## Finding the pressure at which Lu2Ge2O5 (P-3m1) has the desired band gap

This search concerns Lu2Ge2O5 (P-3m1): which pressure brings its band gap to 1.582 eV, within 0.010 eV? Each run is a calculation with HSE06@PBE in GPAW 26.7.0. The crystal structures had been relaxed beforehand with a different method, PBE. Runs may be made at 0, 1.5, 3, 4.5 and 6 GPa. No other settings are possible.

Starting at 0 GPa, the result is 1.641 eV. The first value, obtained at the extreme setting, exceeds the target. Only one side is left open, and the next run, with 3 GPa, gives 1.531 eV. Drawing a straight line through the last two results places the target at about 1.6 GPa. The run is made at 1.5 GPa, the nearest setting, and gives 1.580 eV. This result, 1.580 eV at 1.5 GPa, meets the target of 1.582 eV. The search ends after three runs.